We searched 8 crystals with the rock-salt structure for one with a net spin moment per atom of 2.36 μB (within 0.06 μB). Candidates were calculated one after another with PBE in CP2K.

Earlier calculations had given the volume per atom for every candidate, as shown in the following table.

| candidate | volume per atom (Å³) |
|---|---|
| CoH | 6.36 |
| MnS | 17.11 |
| FeSe | 17.71 |
| CoO | 9.67 |
| NiO | 9.52 |
| MnO | 11.29 |
| CrTe | 23.41 |
| FeO | 9.97 |

We used a trend from earlier results for crystals with the rock-salt structure: those with a larger volume per atom mostly have a larger net spin moment per atom.

First calculated was CoO, with a net spin moment per atom of 1.50 μB.

Since the result was too low, we chose MnS, with a larger volume per atom (17.11 Å³). Its result was 2.39 μB.

So this was the crystal in question, found after two runs.